The goal is the thickness of a film with (110) faces at which AlFe (CsCl type) has a net spin moment per atom of 0.63 μB, to within 0.02 μB. Each run uses PBEsol in Quantum ESPRESSO. The choice of setting is limited to 4, 6, 8 and 10.1 Å.

A first calculation at 8 Å gives 0.70 μB. This is too high. With a single run the direction is unknown, so we test 4 Å and get 1.08 μB. The step went the wrong way. A run at 10.1 Å, on the opposite side, gives 0.62 μB. The target is 0.63 μB, and this result lies within the tolerance. We stop here.

All runs described above appear below, in order.

```
thickness (Å)	net moment per atom (μB)
8	0.70
4	1.08
10.1	0.62
```